We want to know the strain along [110] under uniaxial stress at which CaO (rock salt) has a transverse strain of 0.252 %, to within 0.050 %. The runs below were done with PBEsol in CP2K 2026.2. Keep in mind that runs exist for -2.4, -1.2, +1.2 and +2.4 % only.

A first calculation at +1.2 % yields -0.251 %.

We know that a crystal that is stretched in one direction usually shrinks across it. With the value too low, the next run uses -2.4 % and gives 0.519 %.

Drawing a straight line through the last two results, we expect the target at about -1.2 %. The run at -1.2 %, the nearest setting we can use, gives 0.258 %.

This is within the tolerance, so the search stops here.